Out of 8 crystals of space group P-4m2 that contain oxygen, we want the one with an effective electron mass of 0.269 mₑ, give or take 0.030 mₑ. Each candidate gets its own LDA run in VASP 6.6.1.

We already know the band gap of each candidate from earlier calculations. Here they are.

```
candidate      band gap (eV)
Hf4TiSi2SnO16           3.76
CaZnO2                  1.77
ZrHfO4                  4.15
ZrGeO4                  1.12
Hf3SnO8                 2.71
ZrHf3O8                 4.26
Hf3TiO8                 2.29
ZrHf4TiSi2O16           4.04
```

In crystals of space group P-4m2 that contain oxygen, earlier results link the two. A larger band gap mostly means a larger effective electron mass. We let that steer the choice.

Start with CaZnO2. It comes out at 0.326 mₑ. Too high. So next we want a smaller band gap. That's ZrGeO4, at 1.12 eV. It gives 0.269 mₑ. This crystal fits. The search ends here.